Out of 12 films that contain aluminium, we want the one with an electron affinity of 4.144 eV, give or take 0.040 eV. Each candidate gets its own r2SCAN+D3(BJ) run in VASP. One thing to know: the crystal structures came from an earlier relaxation with PBE. Earlier calculations gave the band gap for every candidate. The table lists them.

\begin{tabular}{lrrr}
\hline
candidate & crystal structure & film & band gap (eV) \\
\hline
Al2TeC(11-20) & R3m & 11.0 Å & 0.88 \\
AlGaInAs3(11-20) & P3m1 & 8.3 Å & 1.48 \\
AlInSbP(11-20) & P3m1 & 4.3 Å & 1.78 \\
Al4SbAsP2(11-20) & R3m & 4.1 Å & 2.22 \\
Al2Ga3P5(11-20) & R3m & 3.9 Å & 2.34 \\
AlBSbAs(11-20) & R3m & 3.9 Å & 1.54 \\
Al2AsP(11-20) & P3m1 & 7.9 Å & 2.13 \\
Al2GaAs2N(100) & Imm2 & 5.7 Å & 0.91 \\
Al3AsP2(100) & I-4m2 & 9.9 Å & 1.21 \\
Al2CS(11-20) & R3m & 10.4 Å & 1.23 \\
AlIn2AsP2(11-20) & P3m1 & 10.4 Å & 1.39 \\
AlCuS2(110) & I-42d & 5.7 Å & 1.32 \\
\hline
\end{tabular}

For films that contain aluminium, a larger band gap mostly goes with a smaller electron affinity. That is what earlier results show. So it guides our choice.

1. The first run is AlCuS2(110), and it gives 4.547 eV.
2. That's above the target. We go for a larger band gap: AlInSbP(11-20), with 1.78 eV. Result: 3.725 eV.
3. The straight line through the last two results hits the target near 1.55 eV in band gap. Of the crystals left, AlBSbAs(11-20) is nearest, with 1.54 eV. It comes out at 3.970 eV.
4. Put a straight line through the last two results. It puts the target at a band gap of about 1.37 eV. Of those left, AlIn2AsP2(11-20) comes closest, at 1.39 eV. It gives 4.130 eV.

That matches 4.144 eV. This is the one. It took four runs.